**Minimum direct gap across crystals that contain selenium: search for a target value**

Among 13 crystals that contain selenium, we look for one whose minimum direct gap equals 4.2 eV, within 0.1 eV, calculating one candidate after another with WC in GPAW. Before these calculations, we relax all crystal structures with PBEsol.

The table below lists the known mean atomic mass for every candidate.

| candidate | structure | mean atomic mass (u) |
|---|---|---|
| Hg3AsSe4I | P6_3mc | 124.4 |
| Zn5Te4Se | I-4 | 91.6 |
| BeSe | zinc blende | 44.0 |
| CdPbTeSe | P3m1 | 131.5 |
| Cd3Se2S | Imm2 | 87.9 |
| Ge2Sn2Te3Se | Cm | 105.6 |
| Cd5Te4Se | I-4 | 115.1 |
| Mg2SeS | P4/mmm | 39.9 |
| ZnPbTeSe | P3m1 | 119.8 |
| CsInSe3 | P2_1/c | 96.9 |
| MgCdSe2 | R3m | 73.7 |
| ZnCd2Te2Se | I-4m2 | 104.1 |
| Zn3CdSeS3 | Pm | 60.5 |

Earlier results for crystals that contain selenium show that those with a higher mean atomic mass mostly have a smaller minimum direct gap. This guides the choice of the next candidate.

The first candidate is ZnPbTeSe, with a minimum direct gap of 0.9 eV. This is too low, so the next candidate has a lower mean atomic mass: BeSe, at 44.0 u. It gives 4.2 eV. This crystal matches the target of 4.2 eV, so no further candidate is needed.